To find which of 9 crystals that contain silver has a formation energy of -1.744 eV/atom within 0.030 eV/atom, candidates are calculated singly with SCAN in VASP. The candidates and their known mean atomic masses are:

| candidate | mean atomic mass (u) |
|---|---|
| SrAgO2 (P4/mmm) | 56.87 |
| Ga2Cu3Ag (P3m1) | 72.99 |
| AlAgSe2 (I-42d) | 73.20 |
| InCuAg2 (P3m1) | 98.53 |
| Ag2AuSn (Heusler) | 132.85 |
| Ag3Au (Fm-3m) | 130.15 |
| AgCl (rock salt) | 71.66 |
| Al2CuAgTe4 (I-42m) | 91.97 |
| Ag3Rh (Cu3Au type) | 106.63 |

For crystals that contain silver, earlier results link the mean atomic mass to the formation energy: where the mean atomic mass is higher, the formation energy is mostly higher. The choice of candidates follows this. The search starts with Ag2AuSn, which gives 0.056 eV/atom. With the value too high, the next candidate is AgCl, with a lower mean atomic mass (71.66 u). It yields -0.591 eV/atom. Too high, so the search moves to a lower mean atomic mass. SrAgO2, with 56.87 u, gives -1.735 eV/atom. The search ends with this crystal, which meets the target of -1.744 eV/atom after three runs.